This search looked for a crystal among 12 crystals of space group Fm-3m whose density was 3.868 g/cm³ to within 0.200 g/cm³. Each candidate was calculated separately with PBE in the unnamed code. For each candidate, the mean atomic mass was known beforehand:

```
candidate  mean atomic mass (u)
K3Eu                      67.31
Yb2OsP6                   80.24
Zn3H                      49.29
Bi3S                     164.75
PdB3                      34.71
La3Zr                    126.99
P                         30.97
Sr2SnB6                   39.87
ScInF6                    34.22
Sr2AlBO6                  30.90
BaZn2H6                   30.46
AlCu6                     58.32
```

The choice was guided by earlier results for crystals of space group Fm-3m: in most of them, a higher mean atomic mass came with a higher density.

The first calculation, for La3Zr, gave 6.579 g/cm³. Being too high, the value called for a crystal with a lower mean atomic mass. Yb2OsP6, at 80.24 u, was chosen and gave 7.555 g/cm³. Yb2OsP6 went against the expected trend, moving the result away from the target. Since mean atomic mass did not account for this alone, the search continued. To bring the value down toward the target, BaZn2H6 was taken next for its lower mean atomic mass of 30.46 u. The result was 3.961 g/cm³. This crystal was within the tolerance of the target, and the search ended after three runs.